The minimum direct gap of Ga4In4Se7S (Pm) as a function of strain along [010] under uniaxial stress, and where it meets the target

At what strain along [010] under uniaxial stress does the minimum direct gap of Ga4In4Se7S (Pm) come to 0.75 eV, within 0.02 eV? Calculations with r2SCAN+rVV10 in VASP 6.6.1 will settle this. The structures used here were not relaxed with the same method. They had been relaxed earlier with r2SCAN+D3(BJ). The calculations are limited to a fixed set of settings, namely -2.4, -1.2, 0, +1.2 and +2.4 %, and no values in between are available.

Starting at -2.4 %, we find 1.10 eV. With the first run at one end of the range and its value too high, there is only one direction left to search. 0 % comes next and yields 0.92 eV. Treating the last two runs as lying on a straight line, the target falls at about +2.3 %. At +2.4 %, the nearest available setting, we find 0.74 eV. The value at +2.4 %, 0.74 eV, meets the target of 0.75 eV, so we stop after three runs.